# Adjusting biaxial strain in the (110) plane to reach a target volume per atom in Sr3Ru2SnO9 (P4/mmm)

For Sr3Ru2SnO9 (P4/mmm), the biaxial strain in the (110) plane is sought at which the volume per atom equals 12.79 Å³ to within 0.03 Å³. The calculations employ MACE-MPA-0 and were run in MACE. It should be noted that results can be obtained only at -2, -1, 0, +1 and +2 %.

The initial run was made at +2 % and produced 13.36 Å³. It is established that stretching a crystal usually gives it more volume. Given that the value so far is too high, the next setting to examine is +1 %, and its result is 13.21 Å³. A linear estimate from the last two results places the target at about -1.8 %. The run was made at -2 %, the closest setting available, and yielded 12.78 Å³. At -2 %, the result of 12.78 Å³ lies within the tolerance, and the search was concluded after three runs.